Calculations with CHGNet 0.3.0 in the chgnet package were run to find the biaxial strain in the (111) plane that brings the density of Ni3Ge (Cu3Au type) to 9.21 g/cm³, within 0.02 g/cm³. For this search, the permitted settings are -4.5, -3, -1.5 and 0 % and no others.

With the first setting, 0 %, the value is 9.09 g/cm³. Because stretching a crystal usually lowers its density, a value that is too low calls for a move toward −3 %. The run there gives 9.29 g/cm³. From a linear estimate through the last two runs, the target lies at about −1.8 %. The closest setting, −1.5 %, gives 9.20 g/cm³. That is close enough to 9.21 g/cm³, so the search stops after three runs.